A crystal with the chosen maximum zone-centre phonon frequency without LO shift among crystals of space group P-62m

I am looking for a crystal among 10 crystals of space group P-62m whose maximum zone-centre phonon frequency without LO shift is 178.58 cm⁻¹, within 30.00 cm⁻¹. Each candidate is calculated in turn with PBEsol in VASP. Earlier calculations provide the volume per atom for all candidates, listed here.

```
candidate,volume per atom (Å³)
SrAs,30.0
Ba2H3NO6,12.9
K5AgSe3,35.7
RbO,20.6
SrSb,36.0
BaCl2,28.5
AlAu5,16.6
ScPdSi,16.0
SrP,27.5
Cs5NaSe3,44.1
```

For crystals of space group P-62m, earlier results suggest that a larger volume per atom mostly goes with a lower maximum zone-centre phonon frequency without LO shift, and the choice of candidates follows this.

1. I start with SrSb, which gives 138.77 cm⁻¹.
2. The value falls short, so I move to K5AgSe3, where the volume per atom is smaller (35.7 Å³). It gives 173.00 cm⁻¹.

That matches the target of 178.58 cm⁻¹, and the search stops after two runs.